For CrMo3N4 (P-3m1), the question is which pressure brings the lattice parameter c to 11.04 Å, within 0.01 Å. Runs with SevenNet-0 in SevenNet 0.13.0 settle it. Calculations are available only at the following settings: 0, 5, 10 and 15 GPa.

A first calculation at 0 GPa yields 11.22 Å. It helps here to recall that pressure usually shortens the lattice parameters. The value obtained so far is too high, so the next run uses 10 GPa, on the side this indicates, and yields 11.10 Å. Drawing a straight line through the last two results, we expect the target at about 15.0 GPa. The closest setting we can use is 15 GPa. It gives 11.04 Å. This is close enough to the target, and no further run is needed.